# Identification of a crystal with a specified volume per atom among crystals that contain hafnium

The search concerns which of 12 crystals that contain hafnium has a volume per atom of 15.771 Å³ to within 0.200 Å³. Candidates are evaluated one by one using PBE in VASP 6.6.1. For every candidate, the mean atomic mass is already available and is listed below.

```
candidate             mean atomic mass (u)
HfVCo7 (Cmme)                        71.33
HfTaNb2C4 (P-6m2)                    74.16
Sc2Hf2InN5 (R-3m)                    63.17
HfNi6Si2Ge4 (P6/mmm)                 67.49
HfGe2N4 (R3m)                        54.25
HfTa2VSi4 (Pmm2)                     87.96
HfMoSi (Pnma)                       100.84
HfTaAlC (P-3m1)                      99.61
Hf2TiC2N (I4mm)                      73.81
HfTa3W2N6 (Pmm2)                     97.76
Hf4NbC5 (R-3m)                       86.69
HfTiV2O8 (Cmm2)                      38.02
```

The choice of candidates is guided by earlier results for crystals that contain hafnium, in which those with a higher mean atomic mass mostly show a larger volume per atom.

For Sc2Hf2InN5, chosen as the starting candidate, the volume per atom is found to be 13.126 Å³. The value falls short of the target, so a candidate with a higher mean atomic mass is chosen. For HfTa2VSi4 (87.96 u), 15.861 Å³ is obtained. With this value, the target of 15.771 Å³ is reached, and this crystal was taken as the answer after two runs.